At which biaxial strain in the (0001) plane does the volume per atom of Sn4TeS7 (P3m1) reach 23.9 Å³, within 0.1 Å³? We answer this with calculations using PBE+D3(BJ) in VASP 6.6.1. Only the following settings can be used in a run: -1.5, 0, +1.5 and +3 %.

At 0 %, the first run gives 23.5 Å³. At this point the result is too low. It is known that stretching a crystal usually gives it more volume. Applying this, the next setting is +1.5 %, and the run gives 23.9 Å³. This result is within the tolerance, and the search ends after two runs.